Which of the crystals of space group P-3m1 that contain oxygen came closest to the wanted maximum zone-centre phonon frequency without LO shift

Which of 14 crystals of space group P-3m1 that contain oxygen had a maximum zone-centre phonon frequency without LO shift of 963.0 cm⁻¹, within 20.0 cm⁻¹? To find out, we calculated the maximum zone-centre phonon frequency without LO shift of one candidate at a time, using PBEsol in the unnamed plane-wave code.

For each candidate, the mean nearest-neighbour distance was available from earlier calculations, and we gathered these values into the table below.

```
candidate   mean nearest-neighbour distance (Å)
Hf2VO6                                     2.09
YScAl2O6                                   1.92
Ba3TiSn2O9                                 2.18
SrPbO2                                     2.55
Ba3HfSn2O9                                 2.23
Gd2SeO2                                    2.43
LaLuAl2O6                                  1.94
Ba3ZrSn2O9                                 2.23
Mg2SiO4                                    1.77
Ba3ZrPb2O9                                 2.28
BaSr2Ti3O9                                 2.12
Ba3Zr2PbO9                                 2.26
LaAl2BiO6                                  1.96
Ba3Zr2TiO9                                 2.20
```

Our choice was guided by earlier results for crystals of space group P-3m1 that contain oxygen. In those, a larger mean nearest-neighbour distance had mostly come with a lower maximum zone-centre phonon frequency without LO shift.

We began with Ba3ZrPb2O9 and obtained a maximum zone-centre phonon frequency without LO shift of 745.6 cm⁻¹.

This was too low, so next we chose a crystal with a smaller mean nearest-neighbour distance: LaLuAl2O6, whose mean nearest-neighbour distance is 1.94 Å. It gave 866.1 cm⁻¹.

The last value was too low, so we looked for a smaller mean nearest-neighbour distance. With 1.77 Å, Mg2SiO4 fit, and it gave 956.6 cm⁻¹.

The value lay within the tolerance, so this crystal was the one, and the search was complete after three runs.